The volume per atom of crystals that contain titanium: a search for a target value

Among 9 crystals that contain titanium, which one has a volume per atom of 15.02 Å³, within 0.50 Å³? To answer this, we calculate the volume per atom with r2SCAN in the unnamed code, one candidate after another.

Each candidate is listed with its mean atomic mass, which is known beforehand.

```
candidate         structure  mean atomic mass (u)
PbTiO3                 P4mm                    61
Ti2CuP3               P-4m2                    42
TiSi            zinc blende                    38
TiC3             Cu3Au type                    21
TiO2               P4_2/nmc                    27
CaTi2              P6_3/mmc                    45
Ti6O                  P-31m                    43
SrTiO3     cubic perovskite                    37
TiO2               P4_2/mnm                    27
```

Earlier results for crystals that contain titanium show a pattern. Those with a higher mean atomic mass mostly have a larger volume per atom. This guides the choice of candidates.

A first calculation, for CaTi2, gives a volume per atom of 22.24 Å³. Too high. We move to a lower mean atomic mass and select TiO2 (P4_2/nmc), with 27 u. There the value is 9.84 Å³. On a linear estimate, the target corresponds to a mean atomic mass of about 35 u. The nearest remaining candidate is SrTiO3, with a mean atomic mass of 37 u. It yields 11.93 Å³. The value is too low. A higher mean atomic mass is called for, so Ti6O comes next (43 u). The result is 15.23 Å³. This is the crystal we were looking for.